**Search for the strain along [100] under uniaxial stress that gives ZrTa3C4 (C2/m) a target volume per atom**

The question is at which strain along [100] under uniaxial stress the volume per atom of ZrTa3C4 (C2/m) reaches 11.330 Å³, within 0.007 Å³. Calculations with PET-OMAD-S in UPET answer it. The set of accessible settings is limited to -1.6, -0.8, 0, +0.8 and +1.6 %.

The first setting is 0 %. It yields 11.303 Å³. The last result was too low. It follows from physics that stretching a crystal usually gives it more volume. The search accordingly proceeds to +0.8 %. The run gives 11.335 Å³.

The tolerance is met. The search concludes with two runs in total. The exact target of 11.330 Å³ corresponds to about +0.675 %. This follows from interpolation between runs.